The density of TiMoN2 (P6_3/mmc) depends on the pressure. The setting at which it reaches 7.431 g/cm³, within 0.020 g/cm³, is located here by calculations with SevenNet-l3i5 in SevenNet. The available settings are restricted to 0, 4, 8, 12 and 16 GPa, and no intermediate values can be computed.

Starting at 4 GPa, one obtains 7.208 g/cm³. At this stage the result is too low. It is known that pressure raises the density, and the search therefore moves to 12 GPa, where the value is 7.438 g/cm³. The deviation from the target is within the tolerance, and the search ends here. If one interpolates between the runs, the setting for exactly 7.431 g/cm³ is about 11.76 GPa.